The aim was to find the pressure at which the mean nearest-neighbour distance of SrCN2 (R-3m) reached 1.561 Å, within 0.002 Å. This was done with PBEsol calculations in Quantum ESPRESSO 7.5. Only the settings 0, 2, 4, 6 and 8 GPa were available for the runs.

The first value obtained, at 8 GPa, was 1.548 Å. At this stage the result was too low. It is known that pressure usually brings the atoms closer together, so the search moved to 4 GPa. There the value was 1.562 Å. That value was close enough to 1.561 Å, and no further runs were made. In total the search took two runs.